Which of 11 crystals of space group P3_121 has a density of 2.557 g/cm³, within 0.100 g/cm³? The density is calculated for one candidate at a time. The calculations use PBEsol in Quantum ESPRESSO. The table lists the mean atomic mass of each candidate. These values are already known.

| candidate | mean atomic mass (u) |
|---|---|
| SnO2 | 50.24 |
| AlAsO4 | 27.65 |
| InAsO4 | 42.29 |
| BSbO4 | 32.76 |
| SiSe2 | 62.01 |
| BaZnO2 | 58.68 |
| Ga2O3 | 37.49 |
| GaAsO4 | 34.77 |
| SiO2 | 20.03 |
| GeO2 | 34.88 |
| AlPO4 | 20.33 |

The choice is guided by earlier results. In crystals of space group P3_121, the mean atomic mass and the density mostly rise together. A higher mean atomic mass points to a higher density.

The search begins with Ga2O3. The density is 4.691 g/cm³.

The value is too high. The next crystal, SiO2, has a lower mean atomic mass: 20.03 u. It gives 2.597 g/cm³.

That is close enough to 2.557 g/cm³. So this crystal is the answer. It took two runs.